## Tuning the mean nearest-neighbour distance of Ti2SiGe (P-6m2) by varying the biaxial strain in the (11-20) plane

The task is to find the biaxial strain in the (11-20) plane that gives Ti2SiGe (P-6m2) a mean nearest-neighbour distance of 2.5359 Å within 0.0010 Å. Each run is an LDA calculation in CP2K. Calculations can only be done at -2, -1, 0, +1 and +2 %.

At 0 %, the first calculation gives 2.5446 Å.
So far the value is too high. The next setting follows from the fact that stretching a crystal usually moves its atoms apart, which points to −1 %. Its result is 2.5352 Å.
That meets the target within the tolerance, and the search ends there.